This section finds the biaxial strain in the (001) plane at which the volume per atom of BaSrHf2O6 (Amm2) comes to 14.683 Å³, within 0.030 Å³, using calculations with SevenNet-0 in SevenNet. Calculations are available only at -1, 0, +1 and +2 %.

At 0 %, the first calculation gives 14.511 Å³. The value found up to this point is too low. Stretching a crystal usually gives it more volume, so the search moves to +1 %, where the result is 14.701 Å³. This meets the target of 14.683 Å³ within the tolerance, which ends the search.